Finding the share of Si replaced by Sn that gives SiC (zinc blende) a chosen bulk modulus

This section looks for the share of Si replaced by Sn that gives SiC (zinc blende) a bulk modulus of 130.72 GPa, allowing a tolerance of 4.00 GPa. The calculations were carried out with PET-OMAD-S in UPET. It should be said that runs could only be carried out at 0, 25, 50, 75 and 100 %, and no intermediate settings were considered.

The search began with a run at 75 %, giving 147.83 GPa. The result is too high, and a second point is needed to know which way to go. At 100 % the value is 128.22 GPa. The result is within the tolerance of the target, so the search finished after two runs. Interpolation between the runs places exactly 130.72 GPa at about 96.8 %.